**Pressure needed for a given minimum direct gap in Al5GaAs3P3 (P3m1)**

For Al5GaAs3P3 (P3m1), the aim is to locate the pressure at which the minimum direct gap equals 1.57 eV within 0.01 eV. The runs below were done with WC in ABINIT. The crystal structures used here had been relaxed beforehand with r2SCAN. Calculations for this entry are available only at 0, 1, 2 and 4 GPa.

At 1 GPa, the starting point, the calculation yields 1.52 eV. This is too low, and since a single run does not show which way to go, a second one is made at 4 GPa, giving 1.66 eV. A linear estimate from the last two results puts the target near 2.1 GPa, so the next run is at 2 GPa, the closest setting available, and gives 1.57 eV. The answer is therefore 2 GPa, with a value of 1.57 eV, reached in three runs.